### Memo: biaxial strain in the (001) plane needed to reach a target band gap for YScGa4N6 (Cm)

Target: a band gap of 2.42 eV for YScGa4N6 (Cm), within 0.02 eV. The setting varied is biaxial strain in the (001) plane, and the band gap is calculated with PBE using VASP. Runs are available only at -2.4, -1.2, 0, +1.2 and +2.4 %.

Run 1 was made at 0 % and gave 2.54 eV.

Since the value is too high and the direction is not yet known, a second run was made at +1.2 %. It gives 2.42 eV. The result meets the target (2.42 eV) within tolerance. Search complete.